Of 12 crystals that contain strontium, the aim was to identify one with a mean nearest-neighbour distance of 2.01 Å, to within 0.03 Å. The mean nearest-neighbour distance was obtained with MACE-MPA-0+D3(BJ) in MACE 0.3.16, candidate by candidate.

The mean atomic mass of each candidate was already known and is listed in the following table.

<table>
<tr><th>candidate</th><th>structure</th><th>mean atomic mass (u)</th></tr>
<tr><td>SrZrAl2O6</td><td>I-42m</td><td>32.88</td></tr>
<tr><td>SrZrAl2O6</td><td>R32</td><td>32.88</td></tr>
<tr><td>Sr2PbO4</td><td>I4/mmm</td><td>63.78</td></tr>
<tr><td>SrCaO4</td><td>C2/m</td><td>31.95</td></tr>
<tr><td>SrCl2</td><td>fluorite</td><td>52.84</td></tr>
<tr><td>SrBiS2F</td><td>P4/nmm</td><td>75.94</td></tr>
<tr><td>BaSrZr2O6</td><td>Cmmm</td><td>50.34</td></tr>
<tr><td>SrMnO3</td><td>P6_3/mmc</td><td>38.11</td></tr>
<tr><td>Sr2Ta2O7</td><td>Fd-3m</td><td>59.01</td></tr>
<tr><td>Sr2YFeO6</td><td>Fm-3m</td><td>41.60</td></tr>
<tr><td>SrLi2Nb2O7</td><td>Cmcm</td><td>33.28</td></tr>
<tr><td>SrSc2B2O7</td><td>R32</td><td>25.93</td></tr>
</table>

Earlier results for crystals that contain strontium showed that those with a higher mean atomic mass mostly had a larger mean nearest-neighbour distance, and this guided the choice of candidates. The calculation for BaSrZr2O6, the first candidate, gave 2.24 Å. The value exceeded the target, and Sr2YFeO6, whose mean atomic mass of 41.60 u was lower, was calculated next. It gave 2.11 Å. A straight line through the last two results placed the target at a mean atomic mass of about 34.88 u. Of the remaining candidates, SrLi2Nb2O7 came nearest, with 33.28 u, and gave 2.02 Å. It was thus the crystal the search had aimed at, and no further candidates were examined.